The target is an in-plane stress of -1.6 GPa for NbMo3S8 (Imm2). A deviation of up to 0.2 GPa is acceptable. We change the biaxial strain in the (001) plane and calculate with PBE+D3(BJ) in VASP. Keep in mind that only a few settings are available. They are -1, -0.5, +0.5 and +1 %.

Our starting point is +0.5 %. There the calculation gives 0.7 GPa. The current value is too high. Here the physics helps, since more stretching needs more tensile stress. The next setting is therefore -0.5 %. It gives -0.8 GPa. Let us use a straight line through the last two results. It suggests about -1.03 %. The closest setting we can run is -1 %. The result there is -1.6 GPa. The result is close enough to the target of -1.6 GPa. We can stop the search now.